Which of 14 crystals that contain silicon has a longitudinal speed of sound of 9.7 km/s, within 0.2 km/s? To answer this, we calculate the longitudinal speed of sound with SevenNet-0 in SevenNet, one candidate at a time. We begin with what is already known. Earlier calculations provide the mean nearest-neighbour distance for every candidate, and these values are collected here.

```
candidate	mean nearest-neighbour distance (Å)
HfSiSn2O8 (P2)	1.9183
HfCu2Si2 (I4/mmm)	2.4222
ZrSi5C6 (P3m1)	1.9068
TiSiO4 (P-42_1m)	1.8162
WSiC2 (P-4m2)	1.9219
ZrHfSiGeO8 (Pmmm)	1.9306
Ti3Ta3Si2C4 (P3m1)	2.2428
NiSi2 (fluorite)	2.3544
Si7Ge4Sn (Cm)	2.4096
Hf3Pt2Si3 (Cmcm)	2.5359
NiPdSi (P3m1)	2.3485
Si2N2O (Cmc2_1)	1.6777
Mg2SiGeO6 (Cm)	1.7634
HfTiSiGeO8 (I-4m2)	1.7630
```

In earlier results for crystals that contain silicon, the mean nearest-neighbour distance and the longitudinal speed of sound have mostly moved in opposite directions, so that a larger mean nearest-neighbour distance usually means a lower longitudinal speed of sound. We follow this pattern when choosing the next candidate.

The first candidate is Mg2SiGeO6, with a longitudinal speed of sound of 7.2 km/s. As the value falls short of the target, a crystal with a smaller mean nearest-neighbour distance is chosen next. This is Si2N2O, at 1.6777 Å, and the result is 9.7 km/s. Since the result lies within the tolerance of the target, this is the crystal we were searching for.